We look for a crystal among 12 crystals that contain lutetium with a band gap of 3.094 eV, to within 0.100 eV. Each run covers one candidate, with PW91 in SIESTA. Before these calculations, all structures had been relaxed with PBE. The candidates and their known mean atomic masses are listed below.

<table>
<tr><th>candidate</th><th>mean atomic mass (u)</th></tr>
<tr><td>LuAlO3 (I4/mcm)</td><td>49.99</td></tr>
<tr><td>CsLuTeSe (Pmm2)</td><td>128.61</td></tr>
<tr><td>LuSc2AlO6 (R3)</td><td>38.79</td></tr>
<tr><td>RbLuTeSe (Pmm2)</td><td>116.75</td></tr>
<tr><td>LaLu2BiO6 (Pm)</td><td>79.38</td></tr>
<tr><td>LuInO3 (I4/mcm)</td><td>67.56</td></tr>
<tr><td>LaLuAl2O6 (P-3m1)</td><td>46.38</td></tr>
<tr><td>LuGaO3 (I4/mcm)</td><td>58.54</td></tr>
<tr><td>LaLu2FeO6 (Amm2)</td><td>64.07</td></tr>
<tr><td>KLuTeSe (Pmm2)</td><td>105.16</td></tr>
<tr><td>Lu4Ti3O12 (R-3)</td><td>54.50</td></tr>
<tr><td>Lu2MgSe4 (spinel)</td><td>98.59</td></tr>
</table>

Among crystals that contain lutetium, a higher mean atomic mass has mostly gone with a smaller band gap in earlier results, and the choice follows this.

1. LaLuAl2O6 comes first and gives 3.214 eV.
2. Since the value is too high, we pick LuAlO3, whose mean atomic mass is higher at 49.99 u. The result is 4.004 eV.
3. With LuAlO3, the value moved away from the target despite the guide, so mean atomic mass does not account for everything. Further candidates follow. Since the value is too high, we pick LaLu2BiO6, whose mean atomic mass is higher at 79.38 u. The result is 3.074 eV.

This crystal fits the target within tolerance, so the search stops here.